Which of 12 crystals of four elements has an elastic constant C33 of 667.09 GPa, within 20.00 GPa? To find out, the elastic constant C33 is calculated for one candidate at a time with SevenNet-l3i5 in SevenNet 0.13.0. The volume per atom of every candidate is already known from earlier calculations, as the following table shows.

| candidate | volume per atom (Å³) |
|---|---|
| TiNbPb2O6 (P4/mmm) | 13.2 |
| HfTiCN (P4/mmm) | 11.2 |
| ZrHf2TiN4 (I-4m2) | 11.4 |
| CsRbClF (P4mm) | 35.6 |
| CrWMoN3 (R32) | 9.7 |
| MnCoRu2Ge2 (P3m1) | 13.2 |
| GaCu2Ag4Si (R-3m) | 15.9 |
| NbCrSi3C5 (P3m1) | 11.3 |
| TaVSiC (R3m) | 12.6 |
| HgSnPb4S6 (P-3m1) | 25.8 |
| TiSi2SnC2 (P3m1) | 15.3 |
| MgCdSn2O6 (R3) | 12.6 |

Earlier results for crystals of four elements show that those with a larger volume per atom mostly have a lower elastic constant C33. This trend guides the choice of which candidate to try next.

1. Taking TaVSiC first, we obtain 338.42 GPa.
2. Since the value lies below the target, we turn to a crystal with a smaller volume per atom, namely HfTiCN with 11.2 Å³, and obtain 621.01 GPa.
3. The result falls short of the target. We therefore choose CrWMoN3, with its smaller volume per atom of 9.7 Å³, and the calculation gives 674.00 GPa.

With that, the search is over, since this crystal matches the target within the tolerance after three runs.